A target electron affinity among films that contain aluminium

Target: an electron affinity of 3.7 eV, within 0.1 eV. Candidates: 12 films that contain aluminium. Each is calculated in turn with r2SCAN, using VASP. The geometries come from a prior relaxation with PBEsol.

Each candidate's band gap, as found in earlier calculations, is given in the table.

| candidate | crystal structure | film | band gap (eV) |
|---|---|---|---|
| AlGaPN(11-20) | P3m1 | 3.5 Å | 2.794 |
| Al2In3P5(100) | I-4m2 | 4.0 Å | 1.986 |
| Al2In3Sb4As(11-20) | R3m | 4.4 Å | 1.565 |
| Al2O3(11-20) | R-3c | 7.2 Å | 3.902 |
| Y2AlGaN4(010) | Cm | 3.5 Å | 2.059 |
| AlGaSbAs(11-20) | P3m1 | 8.4 Å | 1.422 |
| AlP(110) | zinc blende | 15.5 Å | 1.537 |
| Y2ScAlO6(11-20) | P-6m2 | 3.5 Å | 4.115 |
| Al2SiGeO7(010) | Cm | 11.8 Å | 3.603 |
| Sc2AlN3(100) | C2/m | 13.8 Å | 0.980 |
| Al4InAs2P3(100) | Imm2 | 8.0 Å | 1.441 |
| Al2SbAs(110) | – | 8 Å, Sb at the surface | 0.745 |

Since earlier results for films that contain aluminium mostly pair a larger band gap with a smaller electron affinity, the search is guided by the band gap. Al4InAs2P3(100) is calculated first and gives 4.2 eV. Since the value is too high, the next candidate has a larger band gap: Y2AlGaN4(010), with 2.059 eV. Result: 1.8 eV. Linear estimate from the last two results: band gap about 1.570 eV. The nearest remaining candidate, Al2In3Sb4As(11-20) at 1.565 eV, gives 3.7 eV. With this result the target 3.7 eV is met, and this crystal is the answer.